### Which biaxial strain in the (001) plane gives Ge3SnSe2S2 (Pm) the wanted band gap

Here I determine the biaxial strain in the (001) plane at which Ge3SnSe2S2 (Pm) reaches a band gap of 2.101 eV, within 0.002 eV, by calculation with PBE0@PBE in GPAW. Before these calculations, I relaxed the crystal structures with rVV10. Runs are only possible at 0, +0.8, +1.6 and +2.4 %.

My first calculation is at 0 %, and the result is 1.982 eV.

Starting from the extreme setting gave a value that is too low, so I move inward to +0.8 %. The result is 2.096 eV.

The result improved but is not there yet, so I continue in the same direction to +1.6 %, finding 2.108 eV.

The target of 2.101 eV lies between the results for +0.8 % and +1.6 %, which are neighbouring settings, but neither result is within the tolerance. The closest is +0.8 %, with 2.096 eV. A straight line between the two results reaches the target at about +1.13 %.